The task is to find, among 12 crystals that contain sulfur, one with a minimum direct gap within 0.10 eV of 2.64 eV. Each candidate requires a separate HSE06@PBE calculation in GPAW. Before the calculations reported here, each structure was relaxed using PBEsol.

Known mean atomic mass of the candidates:

| candidate | structure | mean atomic mass (u) |
|---|---|---|
| Pb4SeS3 | Cmmm | 125.49 |
| ZnBeS2 | P-4m2 | 34.63 |
| BeHgS2 | R3m | 68.43 |
| AlGaS3 | Cm | 38.58 |
| Cs2HgS2O6 | R-3m | 56.96 |
| Zn2InAgS4 | I-42m | 60.21 |
| Cd3Te2S | I-4m2 | 104.08 |
| LiSbS2 | R-3m | 48.21 |
| Al4TeSeS2 | Pm | 47.33 |
| ZnCd2Te2S | P3m1 | 96.24 |
| Cd3HgS4 | P-43m | 83.26 |
| LaYS3 | P3m1 | 64.80 |

The choice is guided by earlier results for crystals that contain sulfur, in which a higher mean atomic mass was mostly accompanied by a smaller minimum direct gap.

1. Calculation begins with ZnCd2Te2S, which gives 1.02 eV.
2. Since the value lies below the target, LiSbS2 is chosen for its lower mean atomic mass of 48.21 u. It yields 1.45 eV.
3. The result falls short of the target. The next candidate has a lower mean atomic mass: AlGaS3 (38.58 u), giving 2.34 eV.
4. From a straight line through the two latest results, the mean atomic mass sought is about 35.33 u, so ZnBeS2, whose mean atomic mass of 34.63 u is nearest among those remaining, is calculated next. It gives 4.21 eV.

For the target of 2.64 eV, the results so far and the search rule place the mean atomic mass of the wanted crystal between 34.63 u and 38.58 u. None of the untried candidates falls within these bounds. The nearest value found was 2.34 eV, for AlGaS3.